Which of 9 crystals of two elements reaches a minimum direct gap of 1.812 eV within 0.100 eV? We answer this by calculating each candidate in turn with HSE06@PBE in GPAW. The crystal structures stem from an earlier LDA relaxation. The known mean atomic mass of all candidates appears in the table below.

| candidate | mean atomic mass (u) |
|---|---|
| In2Se3 (P6_1) | 93.3 |
| SiO2 (C222_1) | 20.0 |
| SnO2 (P4_2/mnm) | 50.2 |
| CdS (P6_3mc) | 72.2 |
| AlSb (zinc blende) | 74.4 |
| BP (zinc blende) | 20.9 |
| ZnO (zinc blende) | 40.7 |
| RbBr (CsCl type) | 82.7 |
| Ta2O5 (Pmmn) | 63.1 |

Earlier results for crystals of two elements show that those with a higher mean atomic mass mostly have a smaller minimum direct gap. This guides the choice of candidates.

For SnO2, the first candidate, we obtain a minimum direct gap of 3.005 eV. The result exceeds the target. We therefore pick CdS, whose mean atomic mass is higher at 72.2 u, and obtain 2.136 eV. A linear estimate from the last two results suggests a mean atomic mass of about 80.4 u. Among those left, RbBr is nearest, at 82.7 u. Its result is 5.825 eV. The rule of thumb fails for RbBr, whose result moves away from the target, showing that the mean atomic mass does not settle everything. The search proceeds. Since the value lies above the target, we choose a higher mean atomic mass and calculate In2Se3 (93.3 u), which gives 1.817 eV. With this result the search finds its crystal and stops after four runs.